At which strain along [0001] under uniaxial stress does the volume per atom of CdSe (wurtzite) reach 27.600 Å³, within 0.030 Å³? This was determined with bond-order calculations in LAMMPS 22 Jul 2025. Runs are restricted to -3, -1.5, 0, +1.5 and +3 %.

The search begins at +1.5 %, where the result is 27.792 Å³.

Given that stretching a crystal usually gives it more volume, and that the value so far is too high, the next setting is −1.5 %. It gives 27.473 Å³.

A linear estimate from the last two points puts the target near −0.3 %, so the next run is at 0 %, the closest available setting. It yields 27.617 Å³.

Since this is within the tolerance, no further runs are needed, and the search is complete after three runs.